MgZnSn2O6 (R3): setting the volume per atom by biaxial strain in the (0001) plane

The aim is to find the biaxial strain in the (0001) plane at which the volume per atom of MgZnSn2O6 (R3) reaches 11.631 Å³, to within 0.030 Å³. Calculations with rigid-ion Morse in LAMMPS are used for this. Only the following settings can be calculated: -2, -1, 0, +1 and +2 %.

Starting at 0 % gives 11.335 Å³. +2 % is chosen next because the value is too low and stretching a crystal usually gives it more volume. It gives 11.631 Å³. This is within the tolerance, so the search ends.